Goal: a volume per atom of 29.36 Å³ (within 0.04 Å³) for InAs (zinc blende), to be reached by adjusting the biaxial strain in the (110) plane. All runs used r2SCAN in the unnamed code. Only the settings 0, +0.75, +1.5 and +2.25 % were available for runs.

The first run, at 0 %, gave 28.49 Å³. Since the value was too low and stretching a crystal usually gives it more volume, the setting was moved to +0.75 %. That run gave 28.78 Å³. From a straight line through the last two points, the target lay at about +2.25 %. At +2.25 %, the nearest available setting, the result was 29.37 Å³. That met the target within the tolerance. The search was closed after three runs.